# AlGaO3 (R-3): setting the in-plane stress by biaxial strain in the (0001) plane

For AlGaO3 (R-3), runs with PET-OMat-S in UPET search for the biaxial strain in the (0001) plane that brings the in-plane stress to -15.320 GPa, within 1.000 GPa. Sampling is restricted to -3, -1.5, +1.5 and +3 %, with nothing in between.

At -1.5 %, the first run gives -7.308 GPa. Next is -3 %, chosen because more stretching needs more tensile stress and the value so far is too high. It gives -15.765 GPa. This falls within the tolerance, so the search for -15.320 GPa ends with two runs. Between the runs, an interpolation places exactly -15.320 GPa at about -2.92 %.